A strain normal to the plane of -2.159 %, within 0.200 %, is targeted for GeBiSbTe4 (R3m) by varying the biaxial strain in the (0001) plane. All runs were made in VASP with rev-vdW-DF2. Calculations can be carried out at -2, -1, +1 and +2 % only.

A first calculation was made at -1 %, giving 1.085 %.
The value so far is too high. Since a crystal that is stretched in a plane usually gets thinner across it, the next run uses +2 %, which gives -2.180 %.
This falls within the tolerance, so the search is complete after two runs.